The aim is to identify one of 13 crystals that contain sulfur with a band gap of 5.3 eV, accurate to 0.1 eV, and TASK calculations in VASP 6.6.1 are carried out candidate by candidate. The structures had been optimised beforehand with rev-vdW-DF2, a different method from that of the present calculations.

Listed below is the known mean atomic mass of each candidate crystal.

\begin{tabular}{lrr}
\hline
candidate & structure & mean atomic mass (u) \\
\hline
SO2 & Aea2 & 21 \\
Ag2C2SN2O & Pm & 39 \\
NbS2 & R3m & 52 \\
Mo2SeS3 & P3m1 & 61 \\
Te2S & Fmm2 & 96 \\
VS2 & R3m & 38 \\
AlSiS & R-3m & 29 \\
Li2C2SN2O & Pm & 14 \\
W2SeS3 & P3m1 & 90 \\
Zr2SeS3 & P3m1 & 60 \\
Au2C2SN2O & Pm & 62 \\
Cu2C2SN2O & Pm & 28 \\
TaS2 & R3m & 82 \\
\hline
\end{tabular}

Earlier results for crystals that contain sulfur show that those with a higher mean atomic mass mostly have a smaller band gap, and this trend guided the choice of candidates. NbS2 is taken as the first candidate and yields 0.0 eV. The value lies below the target, which points to a candidate whose mean atomic mass is lower. For Li2C2SN2O, with 14 u, the result is 5.3 eV. This crystal is therefore the one that was sought, and the search ended there.